We search 10 crystals that contain tungsten for one with an effective electron mass of 1.30 mₑ, within 0.04 mₑ, and calculate each candidate in turn with PBEsol in VASP 6.6.1. Earlier calculations give the band gap for every candidate, as the following table shows.

```
candidate    structure  band gap (eV)
WSe3O12            R-3            1.0
WSO6            P42_12            0.6
WMo2TeO12           Cm            0.8
LaYAg2W4O16         C2            2.8
Zn6WTeN8            Pm            1.1
SrW2PbO8           I-4            3.4
BaSrWMoO8          I-4            3.9
WSeO6              R-3            1.4
CrW3O12             Cm            1.2
WTeO6              R-3            1.9
```

For crystals that contain tungsten, earlier results link a larger band gap to a larger effective electron mass in most cases, and we pick candidates accordingly.

1. First comes WSO6, with a result of 1.02 mₑ.
2. Since the value is too low, we try CrW3O12, which has a larger band gap (1.2 eV). It gives 0.60 mₑ.
3. The result for CrW3O12 moves away from the target, against the rule of thumb, so the band gap does not decide everything. Since the value is too low, we try LaYAg2W4O16, which has a larger band gap (2.8 eV). It gives 1.28 mₑ.

This crystal meets the target of 1.30 mₑ, so the search ends after three runs.